On the pressure required for a given volume per atom of LuTi2BiO6 (P4/mmm)

I searched for the pressure that gives LuTi2BiO6 (P4/mmm) a volume per atom of 11.07 Å³, accepting a deviation of 0.02 Å³. All runs used LDA with the unnamed code. No settings other than 0, 2, 4 and 6 GPa can be used for the runs.

At 0 GPa, the calculation gives 11.40 Å³. At this point the result is too high. It is known that pressure lowers the volume per atom, so the search moves to 4 GPa. This gives 11.18 Å³. Linearly, the target would be reached at about 6.0 GPa. The nearest setting available is 6 GPa, and it yields 11.08 Å³. This lies within the tolerance, so the search ends here.